For Ca2VN3 (C2/c), the volume per atom should come to 13.985 Å³, within 0.020 Å³. Calculations with PBEsol in the unnamed code determine the biaxial strain in the (001) plane needed. Calculations are available only at the following settings: 0, +0.75, +1.5 and +2.25 %.

The search begins at 0 %, with a result of 13.694 Å³. So far the result is too low. It is known that stretching a crystal usually gives it more volume. The search therefore continues with +1.5 % and obtains 13.984 Å³. This lies within the tolerance of the target, so the search ends after two runs.